The task was to find the pressure that brought the minimum direct gap of NaLiNb2O6 (R3) to 5.90 eV, within 0.01 eV. Calculations were done with PBE0@PBE in GPAW 26.7.0. Structural relaxation had been done separately, with PBEsol. Runs were possible only at 0, 1.5, 3, 4.5 and 6 GPa.

At 0 GPa, the first result was 5.79 eV.
With the first run at one end of the range and its value too low, the remaining settings all lay on one side. We ran 1.5 GPa next and obtained 5.82 eV.
From a straight line through the last two points, the target lay at about 5.5 GPa. The run at 6 GPa, the nearest setting, gave 5.90 eV.
This was within the tolerance, and the search ended after three runs.